### Search over biaxial strain in the (11-20) plane for a target density in VPbS2 (P6_3/mmc)

This search aimed to find the biaxial strain in the (11-20) plane that brings the density of VPbS2 (P6_3/mmc) to 6.93 g/cm³, within 0.01 g/cm³. All runs used r2SCAN in VASP. The possible settings were -3, -2, -1 and 0 %, and runs were restricted to these.

We started at -1 %, which gave 6.73 g/cm³. Because stretching a crystal usually lowers its density and the last result was too low, the next setting followed directly: -3 %. Its run gave 6.93 g/cm³. That result met the target of 6.93 g/cm³, and no further runs were made.